# Adjustment of biaxial strain in the (001) plane to obtain a prescribed density for AlGa2As2P (C2)

This section describes a search for the biaxial strain in the (001) plane that brings the density of AlGa2As2P (C2) to 4.185 g/cm³, with a tolerance of 0.005 g/cm³. All runs use MACE-MPA-0 in MACE. No setting other than 0, +0.75, +1.5 and +2.25 % can be used in a run.

A first calculation at 0 % yields 4.255 g/cm³. The value obtained so far is too high. Since stretching a crystal usually lowers its density, the next run is made with +0.75 %, which gives 4.225 g/cm³. A linear estimate places the target at about +1.75 %. Since +1.5 % is the nearest setting available, the next run is made there, with a result of 4.197 g/cm³. The direction of the last step was correct, but its size was too small. A further step to +2.25 % gives 4.171 g/cm³. The search is closed without a setting that meets the tolerance. For +1.5 % and +2.25 %, neighbouring settings, the results enclose the target of 4.185 g/cm³, but both miss it by more than allowed. +1.5 % gives the closer result, 4.197 g/cm³. From a linear fit through the two results, about +1.85 % is estimated for the target.